Aim: a crystal among 12 films with (110) faces with an ionisation energy of 6.5 eV, within 0.1 eV. Method: PBEsol in GPAW, one candidate at a time.

Before starting, I collect the known band gap of each candidate from earlier calculations in a table.

```
candidate      crystal structure                     film  band gap (eV)
GeSn(110)            zinc blende          8.7 Å, H-capped          0.688
CaCl2(110)              fluorite                   11.7 Å          4.385
InCuTe2(110)               I-42d                    4.4 Å          0.952
SiGe(110)            zinc blende         15.7 Å, H-capped          0.775
Lu2Si2O7(110)               C2/m                    5.3 Å          3.526
MgZnSe2(110)               I-42d                    4.1 Å          2.735
KNaCl2(110)                    –   9 Å, Na at the surface          4.146
InSb(110)                      –  12 Å, Sb at the surface          0.571
CsF(110)               rock salt                    8.5 Å          4.432
C(110)                   diamond         18.9 Å, H-capped          1.986
SnS2(110)                  I-42d                   12.2 Å          1.478
Pb2TeS(110)               P4/mmm                   12.6 Å          0.473
```

Guide for the search: among films with (110) faces, earlier results show that a larger band gap mostly comes with a higher ionisation energy.

For the first candidate, InSb(110), the result is 4.5 eV. Too low. The next candidate has a larger band gap: Lu2Si2O7(110) (3.526 eV). The result is 6.4 eV. This is the crystal sought. The search is complete.